# Finding the biaxial strain in the (100) plane at which MoSeS (Cm) reaches a chosen volume per atom

At what biaxial strain in the (100) plane does the volume per atom of MoSeS (Cm) come to 18.2 Å³, within 0.1 Å³? Calculations with PBE+D3(BJ) in VASP will settle this. It is worth stating the constraint explicitly: the only settings available for runs are -3.6, -2.4, -1.2 and 0 %.

The first run, at -3.6 %, gives 17.5 Å³. The value so far is too low. Since stretching a crystal usually gives it more volume, the next setting should lie on the side this indicates, and so we take -1.2 %, which gives 18.2 Å³. That meets the tolerance, and we can stop after two runs.